This search looked for a crystal among 13 crystals that contain zinc whose elastic constant C11 came to 63 GPa within 8 GPa, calculating each candidate in turn with SevenNet-l3i5 in SevenNet.

The formation energy of each candidate was known from earlier calculations and is listed in the table below.

```
candidate	structure	formation energy (eV/atom)
ScZnAlO4	R3m	-2.74
MgZn4Cd3O8	R-3m	-1.31
ZnS	zinc blende	-0.82
Ta2ZnO6	P4_2/mnm	-2.52
Mg4ZnO5	R-3m	-2.42
MgZn2SiO5	P4/nmm	-2.10
ZnCu3O4	Pm-3m	-0.64
ScZnInO4	R3m	-2.18
Zn2AuPtGe2	R-3m	-0.27
ZnTe	zinc blende	-0.49
HfZnO3	R3c	-2.64
Mg2ZnCdO4	R3m	-1.90
ZnSe	zinc blende	-0.72
```

Since earlier results for crystals that contain zinc had mostly paired a higher formation energy with a lower elastic constant C11, this relation was used to pick the next candidate. Calculation began with MgZn4Cd3O8, whose elastic constant C11 came out at 129 GPa. A result that high called for a higher formation energy. The next candidate, ZnCu3O4, with a formation energy of -0.64 eV/atom, gave 207 GPa. Against the rule of thumb, the result for ZnCu3O4 lay further from the target than before. The formation energy thus did not account for everything, and the search proceeded. Since the value was above the target, the search moved to a higher formation energy with Zn2AuPtGe2, at -0.27 eV/atom, which gave 69 GPa. This crystal was the one sought, and no further candidates were examined.